Screening sheets that contain gallium by minimum direct gap

Task: find, among 13 sheets that contain gallium, a crystal whose minimum direct gap is 1.23 eV (tolerance 0.07 eV). Method: PBE+D3(BJ), program: VASP, one candidate per run. For each candidate, the mean nearest-neighbour distance is already available from previous calculations:

| candidate | form | mean nearest-neighbour distance (Å) |
|---|---|---|
| GaInSe3 | single layer | 2.5048 |
| GaSbTeSe2 | 2 layers | 2.7633 |
| ZnGa2S4 | 2 layers | 2.2820 |
| AlGaO3 | single layer | 1.8323 |
| Ga2Sb4Te3Se6 | 2 layers | 2.7068 |
| GaInSeS | parallel, S over Se | 2.5070 |
| Ga2BiSbTe6 | 2 layers | 2.7030 |
| GaGeTe | 2 layers | 2.5209 |
| Ga2InSe2S | single layer | 2.4433 |
| GaInS2 | parallel, S over In | 2.4430 |
| Ga2TeSe | parallel, Te over Se | 2.5133 |
| GaIn5Te2Se4 | 2 layers | 2.6648 |
| GaInTe2 | parallel, Te over a hollow | 2.6970 |

The choice is guided by earlier results for sheets that contain gallium: in these, a larger mean nearest-neighbour distance mostly comes with a smaller minimum direct gap. For GaSbTeSe2, the first candidate, the calculated minimum direct gap is 0.54 eV. Since the value is below the target, we move to a smaller mean nearest-neighbour distance and take GaInSe3, whose mean nearest-neighbour distance is 2.5048 Å. The result is 0.48 eV. Contrary to the rule of thumb, GaInSe3 lies further from the target. Hence the mean nearest-neighbour distance does not decide alone, and the search goes on. Since the value is below the target, we move to a smaller mean nearest-neighbour distance and take ZnGa2S4, whose mean nearest-neighbour distance is 2.2820 Å. The result is 1.27 eV. The result is within the tolerance, so this is the crystal that was looked for.